Target minimum direct gap of SnS2 (CdI2 type) and the corresponding biaxial strain in the (0001) plane

This memo sets out a search for the biaxial strain in the (0001) plane giving SnS2 (CdI2 type) a minimum direct gap of 1.87 eV within 0.03 eV, using PBEsol+D3 calculations in GPAW. The settings that can be calculated are -0.8, 0, +0.8 and +1.6 %. Values in between cannot be run.

At 0 % the result is 1.69 eV. This is too low, and a single run does not show which way to go, so a second run was made at +1.6 %. It gives 1.24 eV. On a linear estimate the target lies at roughly -0.64 %, so the next run was at -0.8 %. It gives 1.85 eV. This meets the target of 1.87 eV within tolerance. The search is complete after three runs.